The aim is to set the pressure so that TaVSe5 (I4mm) reaches a lattice parameter c of 10.602 Å, to within 0.070 Å. Calculations with PET-OMat-S in UPET are used for this. Calculations can be run at 0, 1, 2 and 4 GPa, and at no other setting.

Run one, at 0 GPa, returns 11.996 Å. The current value is too high. It is known that pressure usually shortens the lattice parameters. This points towards 1 GPa, which gives 11.739 Å. The change was in the right direction but too small. At 2 GPa, further along, we get 11.453 Å. From the last two runs, a linear estimate gives roughly 5.0 GPa. The closest setting we can use is 4 GPa. There the value is 10.603 Å. The target is met, so the search finishes.

The following table gathers the runs just described. The order is that in which they were made.

| pressure (GPa) | c (Å) |
|---|---|
| 0 | 11.996 |
| 1 | 11.739 |
| 2 | 11.453 |
| 4 | 10.603 |